# Determination of the pressure that gives NbMo (Cmmm) a specified Fermi velocity

To establish the pressure that gives NbMo (Cmmm) a Fermi velocity of 7.91 ×10⁵ m/s, within 0.04 ×10⁵ m/s, a series of PBE calculations is run in GPAW. Calculations are available only at 0, 4, 8 and 16 GPa.

At 16 GPa, the starting point, the calculation gives 8.26 ×10⁵ m/s. A value that is too high at the very edge of the range leaves only one direction open. Accordingly, 4 GPa is tried next, with a result of 7.71 ×10⁵ m/s.

The last two results, joined by a straight line, point to about 8.4 GPa. The nearest available setting is used, at 8 GPa, and gives 7.92 ×10⁵ m/s. With this result inside the tolerance, the search is complete after three runs.